We want to find the pressure at which HfTiPb2O6 (P4/mmm) has a density of 9.44 g/cm³, to within 0.02 g/cm³. The calculations use MACE-MPA-0 in MACE. Calculations can be done at 0, 2, 4 and 8 GPa and at no other settings.

Our first calculation is at 0 GPa, and it gives 9.05 g/cm³. So far the result is too low. We know that pressure raises the density. That points us to 4 GPa, and this run gives 9.26 g/cm³.

From a linear estimate, the target should lie near 7.4 GPa. The closest setting available is 8 GPa, giving 9.45 g/cm³. This lands close enough to 9.44 g/cm³, and we stop.

For reference, every run from this section is collected in the following table, from first to last.

| pressure (GPa) | density (g/cm³) |
|---|---|
| 0 | 9.05 |
| 4 | 9.26 |
| 8 | 9.45 |